The task is to pick from 11 films with (110) faces one whose ionisation energy is 8.542 eV, to within 0.200 eV. I run optB88-vdW calculations in SIESTA for one candidate after another. Before these calculations, I relaxed the crystal structures with PBE. Earlier calculations give the band gap of each candidate, as listed below.

```
candidate    crystal structure             film  band gap (eV)
In2AsP(110)              I-42d            8.6 Å          1.033
SiC(110)           zinc blende  6.2 Å, H-capped          2.641
SiO2(110)                  I-4           18.8 Å          3.887
HgTe(110)          zinc blende            7.1 Å          1.006
SiGeO4(110)             C222_1           10.2 Å          3.883
TiPtSi(110)       half-Heusler           10.4 Å          0.161
YNbO4(110)                C2/c            9.6 Å          3.387
LiGaS2(110)              I-42d           10.0 Å          2.744
ScAuGe(110)       half-Heusler            4.4 Å          0.403
MgHfN2(110)              I-42d            3.4 Å          1.391
Ca3BN3(110)             P4/mmm            7.6 Å          0.993
```

In earlier results for films with (110) faces, the ionisation energy is mostly higher when the band gap is larger. This tells me which candidate to try.

My first choice is Ca3BN3(110), which gives 2.778 eV. To bring the value up I need a larger band gap, so I calculate SiGeO4(110) (3.883 eV) and find 8.550 eV. This is the crystal I was looking for, found after two runs.